The aim is to find the share of As replaced by N at which the longitudinal speed of sound of BAs (zinc blende) reaches 15.9 km/s, within 0.4 km/s. This is determined by a series of PBEsol calculations in VASP 6.6.1. Within this study, a crystal can be evaluated at 0, 25, 50, 75 and 100 % only.

The search begins at 25 %, where the result is 8.5 km/s. As the result falls short of the target and its dependence on the setting is not yet known, a second point is taken at 75 %, which gives 11.6 km/s.

Although the change was in the right direction, the target was not reached. Continuing to 100 % yields 16.1 km/s. At 100 % the value of 16.1 km/s meets the target, and the search concludes after three runs.